I sought, among 10 sheets that contain iodine, a crystal with an electron affinity of 5.416 eV within 0.070 eV. The electron affinity was computed with LDA in GPAW, one candidate at a time. The atomic positions and cell shapes are those obtained by an earlier relaxation with rev-vdW-DF2. For each candidate I already have the band gap from previous calculations, which the following table lists.

```
candidate          form  band gap (eV)
Ge2IN      single layer            0.8
BiIO       single layer            1.4
TlAuI4         2 layers            0.2
MnI2           3 layers            0.7
Na2ReI6    single layer            0.6
PbI2           3 layers            2.2
Sn2SbS2I3      2 layers            0.8
TlI            3 layers            2.1
TiMnI6     single layer            0.3
LiAgReI6   single layer            0.2
```

In earlier results for sheets that contain iodine, the band gap and the electron affinity have mostly moved in opposite directions, a larger band gap going with a smaller electron affinity. I follow this trend in picking the next candidate.

I began with TlI, for which the electron affinity comes out as 3.161 eV. Since the value falls short of the target, the next candidate should have a smaller band gap. I chose TlAuI4 (0.2 eV) and obtained 5.606 eV. From the last two results, a linear estimate gives a band gap of about 0.3 eV for the target. The candidate left with the closest band gap is TiMnI6 (0.3 eV), and it gives 5.386 eV. I stop here, since this crystal meets the target of 5.416 eV.